## Which of the crystals of two elements has the wanted mean nearest-neighbour distance

To find a crystal with a mean nearest-neighbour distance of 1.66 Å, within 0.03 Å, among 14 crystals of two elements, we calculate the mean nearest-neighbour distance of the candidates one by one, with PET-MAD-S 1.6+D3(BJ) in UPET 0.3.1.

We already know the mean atomic mass of all candidates, as follows.

```
candidate,structure,mean atomic mass (u)
ZrSe2,CdI2 type,83
ZnSe,P4/nmm,72
BaS,P6_3/mmc,85
ZnO,P6_3mc,41
SnS2,CdI2 type,61
GaTe,R3m,99
SnS2,P6_3mc,61
SiS2,P4_2/nmc,31
V2O5,P-1,26
MoSe2,R3m,85
Ge3N4,I-43d,39
MgCl2,R-3m,32
ZnTe,P6_222,96
MgBr2,rutile,61
```

Earlier results for crystals of two elements show that those with a higher mean atomic mass mostly have a larger mean nearest-neighbour distance, and this guides the choice.

We start with Ge3N4, which gives 1.84 Å.

That is too high, so we turn to a crystal with a lower mean atomic mass: V2O5, whose mean atomic mass is 26 u. It gives 1.66 Å.

So this is the crystal in question, and no further candidates need to be checked.